Our question concerns Al2O3 (R-3c): what thickness of a film with (0001) faces brings its surface energy to 2.044 J/m², give or take 0.002 J/m²? To find out, we run SevenNet-l3i5+D3(BJ) calculations in SevenNet 0.13.0. The calculations in this exercise can only be run at the following settings: 6.5, 8.7, 10.8 and 13 Å.

At 8.7 Å, where we start, the calculation gives 2.033 J/m². That is below the target, but one point is not enough to know in which direction to move. A second run at 6.5 Å gives 1.938 J/m². The direction was wrong, so we move to the other side, to 13 Å. The result is 2.043 J/m². This lies within the tolerance of the target, so the search ends here.